Worked example: the pressure at which Tl6SiGeF14 (Cmmm) reaches a given band gap

Worked exercise: using revPBE in GPAW, determine the pressure for which the band gap of Tl6SiGeF14 (Cmmm) equals 3.47 eV to within 0.01 eV. It should be borne in mind that the atomic positions and cell shapes come from a prior relaxation with r2SCAN. We are restricted to the settings 0, 1.5, 3, 4.5 and 6 GPa, since runs are possible at these and at no others.

We begin at 6 GPa and obtain 3.42 eV. With the first run made at a limit of the range and its value too low, settings on only one side are left for consideration. 3 GPa is selected next. The result is 3.50 eV. From a linear estimate, about 4.1 GPa should hit the target. The closest available setting is 4.5 GPa, and its result is 3.46 eV. We are within the tolerance, so the search is complete.